Setting the pressure for a target band gap in AlB7N8 (P-6m2)

For AlB7N8 (P-6m2), the goal is a band gap of 3.84 eV, with a tolerance of 0.02 eV. The setting to vary is the pressure, and each run is an HSE06@PBE calculation in GPAW. These calculations start from structures that had already been relaxed with r2SCAN+D3(BJ). The available runs cover 0, 1, 2 and 3 GPa and nothing in between.

The first run, at 0 GPa, gives 4.15 eV. The search began at one boundary of the settings, where the value proved too high. Moving to the only side left, it tries 1 GPa and finds 3.99 eV. The last two results, joined by a straight line, suggest about 1.9 GPa. At 2 GPa, the nearest setting on offer, the value is 3.85 eV. This lies close enough to the target to end the search.